The task in this entry is to find, among 8 sheets that contain antimony, one whose ionisation energy is 4.830 eV within 0.060 eV. Each candidate is calculated separately with PBE+D3(BJ) in Quantum ESPRESSO.

From earlier calculations, the candidates have the band gaps shown here.

```
candidate          form  band gap (eV)
Sb2S2IBr   single layer          1.810
BSb        single layer          0.324
BiSb5Te9       2 layers          0.414
Sb4Te5Se       2 layers          0.386
BiSbS2I2       2 layers          1.628
BiSbTe2Se      2 layers          0.448
BiSbBr6    single layer          2.574
Bi3SbTe6       2 layers          0.513
```

The choice is guided by a trend seen earlier for sheets that contain antimony. Where the band gap is larger, the ionisation energy is mostly higher as well.

Beginning with Sb4Te5Se, I get 4.707 eV. That is too low, so I turn to a crystal with a larger band gap: BiSbTe2Se, whose band gap is 0.448 eV. It gives 4.908 eV. That is too high, so I turn to a crystal with a smaller band gap: BiSb5Te9, whose band gap is 0.414 eV. It gives 4.711 eV. The search ends without a match. From the results so far and the rule that guided the search, the wanted crystal should have a band gap between 0.414 eV and 0.448 eV, but none of the untried candidates falls in that range. The closest result was that of BiSbTe2Se, at 4.908 eV.